For Co2NiPdPt2 (C2/m), the pressure that gives a lattice parameter a of 8.2795 Å, within 0.0040 Å, is sought with PBE calculations in SIESTA 5.4.2. The search is limited to runs at 0, 1.5, 3 and 6 GPa.

A first calculation at 0 GPa yields 8.3016 Å.

So far the result is too high, and pressure usually shortens the lattice parameters. The search therefore moves to 3 GPa: 8.2564 Å.

The last two runs, joined by a straight line, point to about 1.5 GPa. 1.5 GPa is the closest available and gives 8.2781 Å.

That meets the target of 8.2795 Å within tolerance. The search stops here, after three runs.